This section searches for the pressure that gives Zn2Cd3HgTe6 (P3m1) a minimum direct gap of 0.34 eV, within 0.02 eV, using PBE in VASP. Runs are limited to 0, 1.5, 3, 4.5 and 6 GPa, and no other setting can be chosen.

The first run, at 4.5 GPa, gives 0.51 eV. The value is too high. With only one run we cannot tell the direction, so we try 1.5 GPa next and get 0.34 eV. With that, the target is reached within the tolerance and the workflow stops.